For W4Se7S (Cm), the biaxial strain in the (001) plane that gives a volume per atom of 18.58 Å³ within 0.05 Å³ is determined with GFN1-xTB, using tblite 0.8.0. Calculations can be carried out at -3, -2, -1 and 0 % and at no other settings.

A value of 17.96 Å³ results from the initial run at -2 %. Because stretching a crystal usually gives it more volume, and the value so far is too low, the search was moved to 0 %. A value of 18.59 Å³ was found. The tolerance is met, and the search is concluded after two runs. Interpolation between the runs places exactly 18.58 Å³ at about -0.03 %.